## A wanted minimum direct gap among crystals of two elements

I look for a minimum direct gap of 2.36 eV, within 0.04 eV, among 9 crystals of two elements. Each candidate is calculated separately with optB88-vdW in SIESTA 5.4.2. All structures had been relaxed with r2SCAN+D3(BJ) first.

The table gives the known mean atomic mass of every candidate.

```
candidate,structure,mean atomic mass (u)
Te3Cl2,P2_1/c,90.7
S3Cl2,P2_1/c,33.4
WS2,P6_3/mmc,82.7
Se3Cl2,P2_1/c,61.6
Bi2Se3,Pnma,131.0
RuO4,C2/c,33.0
AlSe,C2/m,53.0
MoSe2,R3m,84.6
MoSe2,P6_3/mmc,84.6
```

For crystals of two elements, I know from earlier results that the minimum direct gap is mostly smaller when the mean atomic mass is higher. I pick candidates accordingly.

1. First candidate: Se3Cl2. Result: 1.56 eV.
2. Below target. The next choice is RuO4, with a lower mean atomic mass of 33.0 u, giving 2.37 eV.

That matches 2.36 eV, so the search ends here.